Dependence of the volume per atom of Cu2O (Pn-3m) on the biaxial strain in the (001) plane

This section describes how I searched for the biaxial strain in the (001) plane at which the volume per atom of Cu2O (Pn-3m) equals 12.60 Å³ within 0.01 Å³, with calculations at the PBEsol level in Quantum ESPRESSO. Only -1.2, 0, +1.2 and +2.4 % can be used as settings.

Starting at +2.4 %, I obtain 12.63 Å³. I found the value to be too high. As stretching a crystal usually gives it more volume, the next setting to try was 0 %, and it gave 12.56 Å³.

Drawing a straight line through the two most recent results puts the target at roughly +1.4 %. The nearest setting I can use is +1.2 %. It gives 12.59 Å³. This falls within the tolerance, which ends the search after three runs.